Target: an ionisation energy of 7.153 eV, within 0.100 eV, among 14 films with (110) faces. Each candidate is calculated separately with HSE06@PBE in GPAW 26.7.0. Structures: relaxed earlier with PBEsol, then used as they were.

Earlier calculations give the band gap of every candidate, listed below.

| candidate | crystal structure | film | band gap (eV) |
|---|---|---|---|
| SiGe(110) | zinc blende | 7.8 Å, H-capped | 1.9 |
| MgO(110) | rock salt | 7.4 Å | 3.5 |
| InP(110) | – | 8 Å, P at the surface | 1.9 |
| Li2S(110) | antifluorite | 8.0 Å | 4.5 |
| CsF(110) | rock salt | 6.3 Å | 5.9 |
| Mg5Zn2O7(110) | – | 10 Å, Zn at the surface | 2.9 |
| BaSrTe2(110) | – | 10 Å, Sr at the surface | 2.4 |
| BeO(110) | P4_2/mnm | 14.7 Å | 7.2 |
| HfSiO4(110) | I4_1/amd | 4.6 Å | 5.8 |
| Na2HF(110) | P4/mmm | 9.4 Å | 4.5 |
| ZrO2(110) | – | 7 Å, Zr at the surface | 5.2 |
| Cs2RbI3(110) | I4/mmm | 3.8 Å | 4.7 |
| CsSrCl3(110) | Cmcm | 8.3 Å | 6.1 |
| SrSe(110) | rock salt | 11.0 Å | 2.6 |

Past results on films with (110) faces point one way. A larger band gap usually comes with a higher ionisation energy, and that helps decide what to try. First candidate: HfSiO4(110). Its ionisation energy comes out at 9.120 eV. Too high. Going to a smaller band gap, I picked MgO(110) (3.5 eV), which gives 5.944 eV. The result is below the target, so the next candidate should have a larger band gap. ZrO2(110) has 5.2 eV and comes out at 7.115 eV. That matches the target of 7.153 eV, and the search is done after three runs.